## How the biaxial strain in the (0001) plane can bring ZrMoN2 (P-6m2) to a wanted mean nearest-neighbour distance

Using VASP 6.6.1 with PBEsol, runs at several settings were made to find the biaxial strain in the (0001) plane at which the mean nearest-neighbour distance of ZrMoN2 (P-6m2) is 2.1766 Å, within 0.0008 Å. Only the settings -1, -0.5, 0, +0.5 and +1 % were available for the runs.

Starting at 0 %, the calculation returns 2.1781 Å. It is known that stretching a crystal usually moves its atoms apart. As the current value was too high, this pointed towards -0.5 %, and that run returned 2.1740 Å. Neither -0.5 % nor 0 % meets the tolerance, although the target of 2.1766 Å lies between their results and the two settings are neighbours. The closest result is 2.1781 Å, from 0 %. Drawing a straight line between both results gives about -0.18 % for the target.